Goal: find the strain along [1-100] under uniaxial stress that brings the minimum direct gap of Mo2SeS3 (P3m1) to 1.348 eV, give or take 0.005 eV. Method: PBE+D3(BJ), code: GPAW. Only -1, -0.5, 0, +0.5 and +1 % are available as settings for a run.

We start at 0 % and get 1.306 eV. That is too low, and a single run does not tell us which way to go, so we make a second run at −0.5 %. It gives 1.329 eV. The linear estimate from the two latest results is about −0.91 %. At −1 %, the nearest available setting, the result is 1.351 eV. This is within the tolerance, and the search is complete after three runs.

For reference, here are all the runs from this entry, in the order they were done.

| strain (%) | minimum direct gap (eV) |
|---|---|
| 0 | 1.306 |
| −0.5 | 1.329 |
| −1 | 1.351 |